The task is to find the biaxial strain in the (100) plane at which HfO2 (Pnma) has a volume per atom of 9.730 Å³, within 0.010 Å³. I use PET-MAD-S 1.6 calculations in UPET 0.3.1 for it. I can run the calculations at -2.25, -1.5, -0.75 and 0 % and at no other settings.

At 0 %, the first run comes out at 9.915 Å³. So far the value comes out too high. I choose -1.5 % next because stretching a crystal usually gives it more volume, and it gives 9.730 Å³. So -1.5 % does it, with 9.730 Å³, after two runs.